Which of 9 crystals of space group I4_1/amd that contain oxygen has an isotopically pure lattice thermal conductivity at 300 K of 7.81 W/(m K), within 0.60 W/(m K)? We calculate the isotopically pure lattice thermal conductivity at 300 K with PET-OMat-S in UPET, one candidate at a time.

Here is the mean atomic mass of each candidate, known before the search begins.

```
candidate  mean atomic mass (u)
LiAlO2                     16.5
YVO4                       34.0
HfTiO4                     48.4
LiGaO2                     27.2
BiVO4                      54.0
ScVO4                      26.6
LaVO4                      42.3
HfSiO4                     45.1
TiO2                       26.6
```

When we look at earlier results for crystals of space group I4_1/amd that contain oxygen, a higher mean atomic mass tends to go with a lower isotopically pure lattice thermal conductivity at 300 K. That gives us a sensible way to choose.

1. We start with YVO4. The calculation gives 7.02 W/(m K).
2. To bring the value up toward the target, we try LiGaO2, with a lower mean atomic mass of 27.2 u. The result is 7.82 W/(m K).

This is within the tolerance of the target, so this crystal is the one we were looking for.